### Which of the point defects in crystals that contain nitrogen had the wanted maximum gap near the Fermi level

Which of 12 point defects in crystals that contain nitrogen had a maximum gap near the Fermi level of 1.03 eV, within 0.07 eV? The maximum gap near the Fermi level was calculated for one candidate at a time with PBEsol in Quantum ESPRESSO. Earlier calculations had already given the distance to the site's neighbours of each candidate, as listed below.

| candidate | crystal structure | defect | mean distance to neighbours (Å) |
|---|---|---|---|
| ScAl3N4 | Pm | 6.25% Si | 2.349 |
| BN | wurtzite | C-doped, −0.75% biaxial strain in the (0001) plane, cell of 36 atoms | 1.573 |
| GaAlN2 | P-4m2 | 12.5% Ge | 1.895 |
| YScInN3 | P-3m1 | S-doped, cell of 36 atoms | 2.538 |
| YAl2InN4 | P3m1 | Ge-doped, +3% biaxial strain in the (0001) plane, cell of 32 atoms | 2.005 |
| GaN | wurtzite | Se-doped, cell of 36 atoms | 2.347 |
| AlGa2N3 | P3m1 | C-doped, cell of 48 atoms | 1.955 |
| Si2GeN4 | Cc | C-doped, cell of 28 atoms | 1.851 |
| Hf3Ge3N8 | R3 | C-doped, cell of 28 atoms | 2.019 |
| Sc2AlInN4 | Pmm2 | Ga-doped, cell of 32 atoms | 2.224 |
| Al2GaN3 | I4/mmm | O-doped, cell of 30 atoms | 2.127 |
| ZnSiN2 | R3m | Ge-doped, −1.2% biaxial strain in the (0001) plane, cell of 28 atoms | 2.219 |

Previous calculations on point defects in crystals that contain nitrogen had shown a tendency for the maximum gap near the Fermi level to be smaller when the distance to the site's neighbours was larger. That tendency guided which candidate came next.

The calculation for Se-doped GaN, the first candidate, gave 1.52 eV.

Since the value was above the target, S-doped YScInN3 was tried next, with a larger distance to the site's neighbours of 2.538 Å. The result was 1.10 eV.

That was close enough to 1.03 eV, so this crystal was the one the search had been looking for. It took two runs.